Runs with r2SCAN in the unnamed code determine the pressure at which TiAl6Ru3 (Amm2) has a lattice parameter a of 4.23 Å, within 0.01 Å. Only the settings 0, 5, 10 and 20 GPa are available for this search.

A first run at 10 GPa returns 4.29 Å. So far the result is too high, and pressure usually shortens the lattice parameters. The next run therefore uses 20 GPa and yields 4.23 Å. This lies within the tolerance, so the search stops here.